### Candidate search for a given electron affinity among films that contain oxygen

Among 9 films that contain oxygen, one with an electron affinity of 3.19 eV ± 0.20 eV is sought. Each candidate is calculated in turn, using PBEsol in GPAW. The crystal structures were relaxed beforehand with r2SCAN.

The band gap of each candidate is known from earlier calculations:

| candidate | crystal structure | film | band gap (eV) |
|---|---|---|---|
| SiGeO4(010) | Pc | 7.1 Å | 3.35 |
| CdSeO4(100) | Pmn2_1 | 13.1 Å | 2.04 |
| GeO2(001) | P4_12_12 | 10.8 Å | 2.26 |
| LaCuO2(11-20) | R-3m | 9.6 Å | 1.89 |
| Ag2CO3(001) | P2_1/m | 4.9 Å | 1.43 |
| PbO2(001) | rutile | 3.4 Å | 1.26 |
| ZnCdO2(11-20) | P3m1 | 6.8 Å | 0.89 |
| BaGeO3(001) | P2_12_12_1 | 19.3 Å | 3.34 |
| Li2GeO3(100) | Cmc2_1 | 4.8 Å | 3.80 |

The choice relies on earlier results for films that contain oxygen: where the band gap is larger, the electron affinity is mostly smaller. ZnCdO2(11-20) is calculated first: 4.94 eV. Above target. LaCuO2(11-20), whose band gap is larger at 1.89 eV, gives 1.55 eV. A straight line through the last two results puts the target at a band gap of about 1.41 eV. Nearest among those left: Ag2CO3(001) (1.43 eV), giving 4.29 eV. Outcome: no match. Expected band gap: 1.43 eV to 1.89 eV, based on results to date and the rule guiding the search. Untried candidates in this interval: none. Closest: Ag2CO3(001), at 4.29 eV. Total: three runs.